**Targeting a prescribed mean nearest-neighbour distance of Au (fcc) via the biaxial strain in the (001) plane**

Objective: the biaxial strain in the (001) plane at which Au (fcc) has a mean nearest-neighbour distance of 2.932 Å, to within 0.002 Å. Method: SevenNet-0 as implemented in SevenNet. Calculations are available only at the following settings: 0, +1.5, +3 and +4.5 %.

The search starts at 0 %, giving 2.950 Å. An extreme setting was tried first. Its result was too high, which leaves only the settings on one side of it. Of these, +3 % is run next and gives 2.921 Å. From a straight line through the last two runs, the target lies at about +1.9 %. The run at +1.5 %, the closest available setting, gives 2.933 Å. This agrees with the target within the tolerance. The search ends after three runs.

The following table gives each run described above, in the order in which it was made.

```
strain (%)  mean nearest-neighbour distance (Å)
0                                         2.950
3                                         2.921
1.5                                       2.933
```